For CsI (CsCl type), the aim is to find the pressure at which the lattice parameter a becomes 4.173 Å, within 0.020 Å. This was done with r2SCAN, using VASP. Keep in mind that we can run it at 0, 2, 4 and 8 GPa, and at no other setting.

The first run was at 0 GPa, with a result of 4.614 Å. The value so far is too high. Since pressure usually shortens the lattice parameters, the next setting belongs on the side that corrects this, so I tried 2 GPa, which gives 4.433 Å. A straight line through the last two runs reaches the target at about 4.9 GPa. The nearest setting available is 4 GPa, which gave 4.320 Å. Drawing a straight line through the last two results puts the target at roughly 6.6 GPa. The closest setting I could use was 8 GPa, and it gave 4.172 Å. That meets the target within the tolerance, so there was no need to go further. In all, the search used four runs.